This section determines the biaxial strain in the (10-10) plane at which MgCdS2 (R3m) attains an in-plane stress of −1.20 GPa, with a tolerance of 0.20 GPa. All runs use PBEsol in VASP 6.6.1. Only the settings -3, -1.5, +1.5 and +3 % can be computed.

At −3 %, the calculation yields −2.38 GPa.

The current value is too low. Since more stretching needs more tensile stress, the setting should move accordingly. The next run uses +1.5 %. Its value is 1.19 GPa.

By a linear estimate, the target lies at about −1.5 %. The closest setting we can use is −1.5 %, which gives −1.20 GPa.

With this result the target is met within the tolerance. In total the search took three runs.